Search over biaxial strain in the (010) plane for a target volume per atom in Y3Sc2In3N8 (Cm)

The task was to find the biaxial strain in the (010) plane at which the volume per atom of Y3Sc2In3N8 (Cm) reached 13.024 Å³, within 0.030 Å³. This was determined with PET-OMAD-S calculations in UPET. The available runs covered 0, +1, +2 and +3 %, and nothing in between or beyond.

A first calculation at 0 % returned 12.857 Å³. The last result was too low. The next setting, +1 %, was chosen on the side indicated by the fact that stretching a crystal usually gives it more volume. It gave 13.038 Å³. That value lay within the tolerance, and the search was closed. By interpolating between the runs, 13.024 Å³ itself corresponded to roughly +0.92 %.